# Selection of a crystal with a target work function from films with (101) faces

A work function of 4.895 eV, within 0.060 eV, was sought among 8 films with (101) faces by calculating one candidate at a time with PBEsol in Quantum ESPRESSO 7.5.

Earlier calculations have provided the mean nearest-neighbour distance for each candidate. These values are given below.

| candidate | crystal structure | film | mean nearest-neighbour distance (Å) |
|---|---|---|---|
| NiO(101) | P4_2/mmc | 4.9 Å | 1.80 |
| BaMn2P2(101) | – | 7 Å, P at the surface | 2.42 |
| Hf2Ge(101) | I4/mcm | 10.2 Å | 2.74 |
| CoNiSi4(101) | P4/mmm | 12.3 Å | 2.28 |
| CuO(101) | P4_2/mmc | 15.1 Å | 1.89 |
| In2Ag(101) | I4/mcm | 6.5 Å | 2.82 |
| Zr2Rh(101) | I4/mcm | 4.2 Å | 2.54 |
| BaRu2As2(101) | I4/mmm | 7.8 Å | 2.59 |

In the search, use was made of the tendency, seen in earlier results for films with (101) faces, of a larger mean nearest-neighbour distance to go mostly with a smaller work function.

First, BaRu2As2(101) was calculated, yielding a work function of 4.224 eV. This result is too low, so a candidate with a smaller mean nearest-neighbour distance was taken next: CoNiSi4(101), with a mean nearest-neighbour distance of 2.28 Å. It gave 4.936 eV. This crystal was therefore identified as the one sought, after two runs.